For Ni2SiGe (P2_1/m), find the biaxial strain in the (100) plane that gives an in-plane stress of −2.77 GPa, within 0.30 GPa. Method PBEsol, program VASP 6.6.1. Runs are possible only at -1.6, -0.8, +0.8 and +1.6 %.

At +0.8 % the result is 1.85 GPa. So far the value is too high. It is known that more stretching needs more tensile stress, so the next run uses −0.8 % and gives −1.46 GPa. By a linear estimate the target lies at about −1.43 %. Next run at −1.6 %, the nearest setting: −2.79 GPa. This is within tolerance, and the search ends after three runs.